Which of the crystals that contain nitrogen meets a target band gap

Here we search 10 crystals that contain nitrogen for a band gap of 1.052 eV, to within 0.060 eV. Each candidate is calculated in turn with WC, using SIESTA. Structure relaxation was done separately, with PBEsol, ahead of the calculations reported here.

Here is the mean atomic mass of every candidate, which is known beforehand.

| candidate | structure | mean atomic mass (u) |
|---|---|---|
| Zr4CN | Cmmm | 65 |
| Ta5W5N12 | P321 | 91 |
| Si2N2O | Cmc2_1 | 20 |
| TiWCN | P-3m1 | 64 |
| CaPCN | R3m | 24 |
| TiMoN2 | P3m1 | 43 |
| YScInN3 | Imm2 | 48 |
| YSc2AlN4 | Pmm2 | 33 |
| Ca2LaTaN4 | I-4m2 | 57 |
| ScIn3N4 | Pm-3m | 56 |

For crystals that contain nitrogen, earlier data suggest the mean atomic mass and the band gap mostly move in opposite directions: a higher mean atomic mass usually means a smaller band gap. This steers the search.

The search opens with TiWCN, and the result is 0.000 eV. Below target. Next is YScInN3, chosen for its lower mean atomic mass (48 u), and it gives 1.087 eV. That is a match, which ends the search after two runs.